# Finding the biaxial strain in the (100) plane that gives SnSiO4 (Cmmm) a chosen band gap

For SnSiO4 (Cmmm), I searched for the biaxial strain in the (100) plane that gives a band gap of 2.850 eV within 0.030 eV, using calculations with PBE+D3 in Quantum ESPRESSO. For the geometry of each crystal I used structures relaxed earlier with PBEsol. The settings available to me were -4.5, -3, -1.5 and 0 %, and no others.

I began with a run at -1.5 %, which gave 2.401 eV.

The value was below the target, but with only one run I did not know in which direction to change the setting. I therefore tried -4.5 % next and got 2.856 eV. That is close enough to the target of 2.850 eV, and the search ended after two runs.